Search among 14 crystals of space group I4/mmm that contain mercury for a density of states near the Fermi level of 1.284 states/eV per atom, tolerance 0.050 states/eV per atom. Method: PBEsol in VASP 6.6.1, one candidate per run.

From earlier calculations, the volume per atom of every candidate is known. It is listed below.

<table>
<tr><th>candidate</th><th>volume per atom (Å³)</th></tr>
<tr><td>HgPd3</td><td>15.7</td></tr>
<tr><td>HgGe4S5</td><td>19.4</td></tr>
<tr><td>Sr2Hg</td><td>37.0</td></tr>
<tr><td>La3Hg</td><td>29.5</td></tr>
<tr><td>Ce3Hg</td><td>24.8</td></tr>
<tr><td>InHg3</td><td>24.0</td></tr>
<tr><td>Hg4CI4</td><td>25.5</td></tr>
<tr><td>SrHg2As2</td><td>24.5</td></tr>
<tr><td>BaHg2P2</td><td>24.3</td></tr>
<tr><td>GaHg3</td><td>22.4</td></tr>
<tr><td>Lu2HgO4</td><td>15.1</td></tr>
<tr><td>La2Hg</td><td>29.9</td></tr>
<tr><td>CuHg3</td><td>19.2</td></tr>
<tr><td>AlHg3</td><td>21.8</td></tr>
</table>

For crystals of space group I4/mmm that contain mercury, earlier results show a trend: those with a larger volume per atom mostly have a higher density of states near the Fermi level. The search uses this. SrHg2As2 is calculated first and gives 0.402 states/eV per atom. Too low. We choose La3Hg, with a larger volume per atom of 29.5 Å³. It gives 1.259 states/eV per atom. The target was 1.284 states/eV per atom. This crystal meets it, so the search stops.